For Sn4SeS3 (single layer), the biaxial strain in its plane is varied until the calculated minimum direct gap equals 0.990 eV within 0.007 eV. All runs use PBEsol in FLEUR MaX-R8.1. Calculations are available only at the settings 0, +0.75, +1.5 and +2.25 %.

The first run, at 0 %, gives 0.948 eV. The result of the first run, made at an end of the range, is too low. Only settings on one side are left, and +0.75 % comes next, giving 0.977 eV. A further step in the same direction is needed, as the target was not yet reached. At +1.5 %, the result is 1.010 eV. No setting satisfies the tolerance in this case. The results for +0.75 % and +1.5 %, which are neighbours among the available settings, bracket the target of 0.990 eV without either coming close enough. The best of them is +0.75 %, with 0.977 eV. On a straight line between the two results, the target corresponds to about +1.05 %.